**Crystals that contain vanadium screened for a prescribed shear modulus**

A shear modulus of 15 GPa, within 3 GPa, is the target of this search among 9 crystals that contain vanadium. For each candidate, the shear modulus is obtained from a separate PET-OMat-S calculation in UPET. Values of formation energy from earlier calculations are given for each candidate in the following table.

| candidate | structure | formation energy (eV/atom) |
|---|---|---|
| MgVPCl | P4/mmm | -0.5119 |
| V2Pd2Si3Ge | Pm | -0.3423 |
| TiV2C | Cmcm | -0.3999 |
| GdV2Ge2 | I4/mmm | -0.5313 |
| Nb5V2 | C2/m | 0.0631 |
| VMnSbAs | P3m1 | -0.1344 |
| NbV2Ga | Ama2 | -0.1412 |
| Zr3VC4 | Pm-3m | -0.6735 |
| V2Se5 | Pbam | -0.2869 |

In earlier results for crystals that contain vanadium, the shear modulus is mostly lower when the formation energy is higher. The selection of candidates is based on this.

The search starts with V2Se5, which gives 26 GPa.

This result is above the target, so a crystal with a higher formation energy is taken next: NbV2Ga, whose formation energy is -0.1412 eV/atom. It gives 33 GPa.

The calculation of NbV2Ga does not follow the rule of thumb, as the result moved away from the target. Other factors besides the formation energy are thus involved, and the search continues. A higher formation energy is sought in the next candidate because the last result lies above the target. This leads to VMnSbAs, with -0.1344 eV/atom, which gives 37 GPa.

Contrary to expectation, VMnSbAs gives a value further from the target. This indicates that the formation energy is not all that counts, and further candidates are considered. A higher formation energy is sought in the next candidate because the last result lies above the target. This leads to Nb5V2, with 0.0631 eV/atom, which gives 16 GPa.

This crystal is therefore accepted as the one looked for, and the search is concluded.